This problem asks for the pressure that brings the volume per atom of Sc2SeS2 (I-4m2) to 21.20 Å³, within 0.08 Å³. Each run is an LDA calculation in the unnamed code. A run may be performed at each of the settings 0, 1.5, 3 and 6 GPa, but at no other setting.

The search begins at 0 GPa, where the result is 22.81 Å³. The current value is too high. It is known that pressure lowers the volume per atom, so the search continues with 1.5 GPa, which yields 22.36 Å³.

A linear estimate from the last two results places the target at about 5.4 GPa. The closest setting available, 6 GPa, gives 21.23 Å³. The result agrees with the target of 21.20 Å³ within the tolerance, so the search is complete after three runs.